# Exercise: setting the density of Sr3Ru2O7 (I4/mmm) by changing the strain along [100] under uniaxial stress

At which strain along [100] under uniaxial stress does the density of Sr3Ru2O7 (I4/mmm) reach 6.004 g/cm³, within 0.007 g/cm³? We answer this with PBE calculations in Quantum ESPRESSO. The available runs cover -2, -1, 0, +1 and +2 %, and no other settings.

At 0 %, the first calculation gives 5.948 g/cm³.

At this point the result is too low, and stretching a crystal usually lowers its density. The search therefore continues with -2 %, which yields 6.019 g/cm³.

The target lies between the results at -2 % and 0 %, so the next run is at -1 %, between the two. It gives 5.984 g/cm³.

So -2 % and -1 % bracket the target of 6.004 g/cm³, yet neither result is close enough. The nearer one is -2 %, giving 6.019 g/cm³. If we draw a straight line between the two results, it reaches the target at roughly -1.6 %.